Among 9 crystals of two elements, one with a Fermi velocity of 4.81 ×10⁵ m/s to within 0.30 ×10⁵ m/s was sought. Candidates were calculated one at a time with TPSS in VASP 6.6.1. All crystal structures were relaxed beforehand with PBE. Each candidate's mean atomic mass, known before the search, is shown below.

```
candidate          mean atomic mass (u)
TiC (WC type)                     29.94
NbP (WC type)                     61.94
PbBi (R-3m)                      208.09
Co3Ir (Cmmm)                      92.25
Pt2Ru (CdI2 type)                163.74
GePb (I-4m2)                     139.91
Co3Pd (Cmmm)                      70.80
FeNi (P4/mmm)                     57.27
CoAg3 (R-3m)                      95.64
```

Earlier results for crystals of two elements show that those with a higher mean atomic mass mostly have a higher Fermi velocity. This trend guided the choice of candidates.

Calculation starts with Co3Pd, which gives 2.79 ×10⁵ m/s. Since the value falls short, a candidate with a higher mean atomic mass comes next. That is CoAg3 (95.64 u), which gives 5.04 ×10⁵ m/s. Hence this crystal is the one being looked for, and no further candidates need to be examined.